Screening crystals of space group C2/c that contain sulfur for a target density

One candidate at a time, the density of 14 crystals of space group C2/c that contain sulfur is calculated with PBEsol in VASP 6.6.1 until one comes to 1.839 g/cm³ within 0.200 g/cm³. Listed below is the mean atomic mass of each candidate, known beforehand.

| candidate | mean atomic mass (u) |
|---|---|
| Mg2SeS | 40 |
| BaC2S2N2 | 36 |
| Li2CS3 | 20 |
| LaNbS4 | 60 |
| AlInS2 | 51 |
| AgS | 70 |
| SnPb2TeS2 | 121 |
| LiSbS2 | 48 |
| NaNiS2 | 36 |
| ZnAg2C4S4N4 | 34 |
| Na3BS3 | 25 |
| K2Bi4S7 | 88 |
| GdNbS4 | 63 |
| K2Sb4S7 | 61 |

Among crystals of space group C2/c that contain sulfur, a higher mean atomic mass has mostly gone with a higher density in earlier results. The choice follows this.

1. Starting with NaNiS2, the calculated density is 3.378 g/cm³.
2. As the value is above the target, Li2CS3 is chosen next for its lower mean atomic mass of 20 u. It yields 1.771 g/cm³.

Close enough to 1.839 g/cm³, so this crystal is the one looked for.